Among 9 crystals of space group R3m that contain germanium, a crystal with an elastic constant C11 of 122.10 GPa is sought, within a tolerance of 8.00 GPa. Each candidate is calculated in turn, with PET-OMat-S in UPET. The table below lists the volume per atom of the candidates, taken from previous calculations.

| candidate | volume per atom (Å³) |
|---|---|
| GeS | 21.120 |
| Ge3Sn3C2 | 20.456 |
| NbSi3Ge3C | 18.669 |
| Zn2AuIrGe2 | 18.498 |
| GeSnTeSe | 28.486 |
| Si6GeC7 | 10.716 |
| ZnGeN2 | 11.949 |
| Si7Ge4C3 | 16.362 |
| TlGeI3 | 46.363 |

The choice is guided by a trend seen in earlier results for crystals of space group R3m that contain germanium: where the volume per atom is larger, the elastic constant C11 is mostly lower.

The search began with TlGeI3. Its elastic constant C11 came out as 15.35 GPa.

Too low. Following the rule of thumb, GeSnTeSe was chosen next for its smaller volume per atom of 28.486 Å³, and it gave 65.42 GPa.

The value lies below the target. The next calculation was for GeS, which has a smaller volume per atom (21.120 Å³), and the result was 88.06 GPa.

As the value is too low, the search moved to a smaller volume per atom, choosing Zn2AuIrGe2 (18.498 Å³). The calculation gave 126.91 GPa.

The result matches the target of 122.10 GPa, so this is the crystal that was looked for. The search took four runs.